### The share of Cl replaced by Br at which LiCl (rock salt) attains a chosen lattice parameter a

Here the question is at which share of Cl replaced by Br the lattice parameter a of LiCl (rock salt) comes to 5.16 Å (within 0.02 Å). Calculations with PBEsol in Quantum ESPRESSO provide the answer. Runs are available at 0, 25, 50, 75 and 100 % and at no other settings.

At 0 %, the starting point, the result is 5.06 Å. Because the first run was already at a limit of the range and came out too low, the remaining choices all fall on one side. 50 % was next in line and produced 5.25 Å.

The linear estimate based on the last two runs is about 26 %. Running at 25 %, the nearest setting on offer, gives 5.16 Å. This is close enough to 5.16 Å to satisfy the tolerance, and the search stops at this point.